The question was at which strain along [001] under uniaxial stress the uniaxial stress of SnSb (rock salt) reaches −1.52 GPa, within 0.10 GPa. We answered it with LDA calculations in Quantum ESPRESSO 7.5. Calculations could be set up at -1, -0.5, +0.5 and +1 % and at no other settings.

A first run was made at +1 % and gave 1.40 GPa. Because more stretching needs more tensile stress and the last result was too high, the next setting followed directly: −0.5 %. Its run gave −0.78 GPa.

The last two runs, joined by a straight line, pointed to about −1.01 %. The next run was at −1 %, the nearest available setting, and gave −1.58 GPa. It lay within the tolerance, and the search stopped there.